### Selecting a crystal from films that contain molybdenum by its density of states near the Fermi level

The task is to find, among 11 films that contain molybdenum, one with a density of states near the Fermi level of 0.59 states/eV per atom to within 0.03 states/eV per atom. I run PBEsol in Quantum ESPRESSO 7.5 for one candidate after another. The table gives the mean nearest-neighbour distance of each candidate, taken from earlier calculations.

| candidate | crystal structure | film | mean nearest-neighbour distance (Å) |
|---|---|---|---|
| Nb2WMo(010) | Cmmm | 6.8 Å | 2.718 |
| WMoN(110) | Imma | 7.4 Å | 2.018 |
| NiMo2(101) | I4/mcm | 3.7 Å | 2.358 |
| Mo2SiC(100) | Pmn2_1 | 6.0 Å | 2.087 |
| WMo2N3(11-20) | P-6m2 | 5.7 Å | 2.071 |
| TiMoC2(10-10) | R-3m | 5.3 Å | 1.979 |
| Nb2WMo2(110) | C2/m | 12.7 Å | 2.651 |
| Hf2Mo2CN(100) | Cmmm | 10.4 Å | 2.113 |
| NiMoP2(11-20) | P6_3/mmc | 8.3 Å | 2.259 |
| WMoO4(100) | Cmmm | 13.9 Å | 1.942 |
| MoB2(11-20) | P6/mmm | 6.0 Å | 1.926 |

The choice follows what earlier results show for films that contain molybdenum, namely that the density of states near the Fermi level tends to rise with the mean nearest-neighbour distance. My first run is for WMo2N3(11-20), and the result is 0.42 states/eV per atom. Too low, so I move to a larger mean nearest-neighbour distance and pick NiMoP2(11-20) (2.259 Å). The result is 0.57 states/eV per atom. NiMoP2(11-20) meets the target with 0.57 states/eV per atom, after two runs.